### Finding the biaxial strain in the (0001) plane at which Ti2Mo2Te7Se (P3m1) reaches a given mean nearest-neighbour distance

We seek the biaxial strain in the (0001) plane at which Ti2Mo2Te7Se (P3m1) has a mean nearest-neighbour distance of 2.693 Å, to within 0.001 Å. The mean nearest-neighbour distance is calculated with LDA using SIESTA. Consider only -2.4, -1.6, -0.8 and 0 %, since runs at any other setting are not possible here.

Start with 0 %. The result is 2.701 Å.

With the value too high, the next setting is chosen on the side indicated by the fact that stretching a crystal usually moves its atoms apart. This is −0.8 %, and the result is 2.696 Å.

The line through the two most recent results meets the target at roughly −1.28 %. Rounded to an available setting, this is −1.6 %, giving 2.693 Å.

This meets the target of 2.693 Å within the tolerance. The search ends after three runs.